# The shear modulus of crystals that contain aluminium and the choice of a candidate

Here the task is to find, among 12 crystals that contain aluminium, a crystal with a shear modulus of 45.09 GPa, within 3.00 GPa. The shear modulus is calculated in VASP with PBE, candidate by candidate.

Previous calculations provide the volume per atom for all candidates.

| candidate | volume per atom (Å³) |
|---|---|
| Al3CoRh2 (P-3m1) | 12.941 |
| VAlB4 (Pmmm) | 8.085 |
| AlWCN (P3m1) | 12.005 |
| Al2GaInP4 (R3m) | 22.176 |
| Al3GaSb2AsP (Pm) | 25.967 |
| Al3InSb2P2 (Pmm2) | 26.521 |
| Al2Ga2SbAs2P (P2) | 24.431 |
| InAlN2 (Pmn2_1) | 13.077 |
| TiAl5CoW (P4/mmm) | 14.718 |
| AlGa2Sb2As (Imm2) | 27.832 |
| Al3In2As3P2 (R3m) | 24.644 |
| Al4AsP3 (R3m) | 21.498 |

Among crystals that contain aluminium, a larger volume per atom has mostly gone together with a lower shear modulus in earlier results, and the choice of candidates follows this trend.

1. The first candidate is AlGa2Sb2As, whose shear modulus comes out as 31.33 GPa.
2. This is too low, so a crystal with a smaller volume per atom comes next: Al3GaSb2AsP, with a volume per atom of 25.967 Å³. It gives 34.79 GPa.
3. A straight line through the last two results suggests a volume per atom near 20.415 Å³. Al4AsP3, at 21.498 Å³, is the nearest remaining candidate and yields 45.22 GPa.

With this result the search is complete after three runs, and this crystal is the one sought.